This search finds the thickness of a film with (11-20) faces for which Si2Ge3C (P3m1) reaches a mean nearest-neighbour distance of 2.15 Å, with a tolerance of 0.01 Å. Runs use PBEsol in the unnamed code. Runs are possible only at 3.7, 5.6, 7.4 and 9.3 Å.

The search begins at 9.3 Å, with a result of 2.18 Å. The first run already used a setting at the end of the range, and its value came out too high. That leaves only the settings on one side of it, so the next run uses 5.6 Å. It gives 2.15 Å. That meets the target within the tolerance. The search stops here after two runs.